The search looks among 10 crystals that contain iron for one with a mean nearest-neighbour distance of 2.823 Å, within 0.030 Å. Candidates are calculated one by one with PBE in VASP. The table lists the known mean atomic mass of every candidate.

```
candidate            mean atomic mass (u)
ScFe2CuS4 (P4/mmm)                   43.6
FePd3 (Cu3Au type)                   93.8
Lu2Al3Fe (R-3m)                      81.1
MnFe2Co (P4/mmm)                     56.4
FePO4 (P3_121)                       25.1
Al2Fe6Si3Sn (P3m1)                   49.3
La2ScFeO6 (R-3)                      47.5
FeAgSO (R3m)                         52.9
Ga2Fe3Co3Ir2 (P4mm)                  86.8
HfFeCu6Sb4 (I4mm)                    91.9
```

Earlier data on crystals that contain iron show that the mean nearest-neighbour distance is mostly larger where the mean atomic mass is higher. This holds for crystals that contain iron and directs the search.

A first calculation for Al2Fe6Si3Sn yields 2.408 Å. Too low, so the search moves to a higher mean atomic mass. Lu2Al3Fe, with 81.1 u, gives 2.805 Å. This is the crystal sought. The search took two runs.